## Finding the pressure that gives Na2S (P6_3/mmc) a wanted band gap

Question: what pressure gives Na2S (P6_3/mmc) a band gap of 2.3 eV, within 0.1 eV? Runs at several settings with PBE in Quantum ESPRESSO answer it. Only the following settings can be run: 0, 2, 4 and 8 GPa.

A first calculation at 2 GPa gives 1.9 eV. This is too low, and one run does not show which way to go, so a second run is made at 8 GPa. It gives 2.3 eV. That is close enough to the target 2.3 eV, and the search ends after two runs.